The question: at which pressure does the volume per atom of CsLaCl4 (R-3m) reach 30.979 Å³, within 0.200 Å³? Calculations with WC in SIESTA answer it. Only the settings 0, 1.5, 3, 4.5 and 6 GPa are open to us.

At 4.5 GPa, the first run yields 28.652 Å³. So far the value is too low. We know that pressure lowers the volume per atom. The search therefore moves to 3 GPa. The result is 29.664 Å³. The last two runs define a straight line. That line hits the target at roughly 1.1 GPa. The run at 1.5 GPa, the nearest setting, gives 30.904 Å³. The target was 30.979 Å³. This result lies within the tolerance, so we stop after three runs.